I searched 13 crystals with the zinc-blende structure for a Debye temperature of 203.5 K within 30.0 K. The Debye temperature of each candidate was computed individually with AM05 in VASP 6.6.1. I list below the mean nearest-neighbour distance of the candidates, as known from earlier calculations.

\begin{tabular}{lr}
\hline
candidate & mean nearest-neighbour distance (Å) \\
\hline
GaN & 1.95 \\
ZnO & 1.98 \\
SiC & 1.89 \\
CdSe & 2.65 \\
HgSe & 2.67 \\
CuSe & 2.34 \\
BeS & 2.10 \\
BAs & 2.07 \\
InN & 2.16 \\
GaAs & 2.45 \\
CdTe & 2.82 \\
HgTe & 2.83 \\
AlN & 1.90 \\
\hline
\end{tabular}

Earlier results for crystals with the zinc-blende structure show that those with a larger mean nearest-neighbour distance mostly have a lower Debye temperature, and I used this to guide the choice.

I began with CdTe, which gave 162.4 K.

As the result was below the target, the next candidate needed a smaller mean nearest-neighbour distance. CdSe, with 2.65 Å, gave 185.7 K.

Its value matches the target of 203.5 K within the tolerance, so this is the crystal I was looking for.